Among 10 single layers, we look for one with an ionisation energy of 6.18 eV, to within 0.10 eV. Calculations use HSE06 in VASP 6.6.1, one candidate per run. Structural relaxation was done beforehand, with PBE+D3(BJ).

From earlier calculations, the band gap of each candidate is already known:

| candidate | band gap (eV) |
|---|---|
| GaSe | 2.95 |
| BiSb3Te2Se4 | 1.32 |
| MgI2 | 4.60 |
| Si3As2O9 | 6.79 |
| As2Te3 | 1.01 |
| WMoTe4 | 1.65 |
| GaTe | 2.21 |
| ZnPTe3 | 1.21 |
| MgZnCl4 | 6.15 |
| GaS | 3.36 |

Earlier results for single layers show that those with a larger band gap mostly have a higher ionisation energy. We use this to guide the choice.

1. First up is MgZnCl4, which gives 8.90 eV.
2. The last value is too high. A smaller band gap points to WMoTe4, at 1.65 eV, which gives 5.09 eV.
3. A linear estimate based on the last two results gives a band gap of about 2.94 eV. The closest remaining candidate, GaSe with 2.95 eV, gives 6.34 eV.
4. Following a straight line through the last two points, we look for a band gap near 2.78 eV. That leads to GaTe (2.21 eV), with a result of 5.72 eV.

The search comes up empty this time. Every result so far, together with the rule we followed, points to a band gap between 2.21 eV and 2.95 eV for the wanted crystal. Yet no untried candidate has a value in that window. GaSe came closest, with 6.34 eV.